In this example, the question is which of 12 crystals of space group P-3m1 has an elastic constant C12 of 71 GPa, within 5 GPa. We calculate the elastic constant C12 for one candidate at a time, using PBEsol in VASP. The table below collects the volume per atom for all candidates, known from earlier calculations.

| candidate | volume per atom (Å³) |
|---|---|
| CuAuGe2 | 16.99 |
| CdPb2Se3 | 26.29 |
| Cd3P2 | 20.80 |
| Ti2InN3 | 10.41 |
| Si3C | 14.48 |
| LaLuO3 | 14.00 |
| NaLi2LaP2 | 18.65 |
| CrAgS2 | 16.42 |
| K2PtC2 | 23.44 |
| CsAu3S2 | 28.53 |
| GeSn | 28.64 |
| K2AgI3 | 36.39 |

For crystals of space group P-3m1, earlier results show a common pattern: when the volume per atom is larger, the elastic constant C12 is mostly lower. Let's use that to pick candidates. As a first try, CuAuGe2 gives 101 GPa. Because the result is too high, we choose Cd3P2, whose volume per atom of 20.80 Å³ is larger. Its result is 71 GPa. That value is close enough to the target of 71 GPa, and this crystal is the one the search was after. It took two runs.